Here we search for the biaxial strain in the (100) plane that gives Si2N2O (Cmc2_1) a density of 2.693 g/cm³, with a tolerance of 0.006 g/cm³, by running PBEsol calculations in VASP. Runs are available at -1, 0, +1 and +2 % and at no other settings.

The first run, at 0 %, gives 2.773 g/cm³. A value that is too high can be corrected with some basic physics: stretching a crystal usually lowers its density. So we move to +1 %. This gives 2.730 g/cm³. A straight line through the last two runs reaches the target at about +1.9 %. The nearest available setting is +2 %, which gives 2.690 g/cm³. This result is close enough to the target, so the search stops after three runs.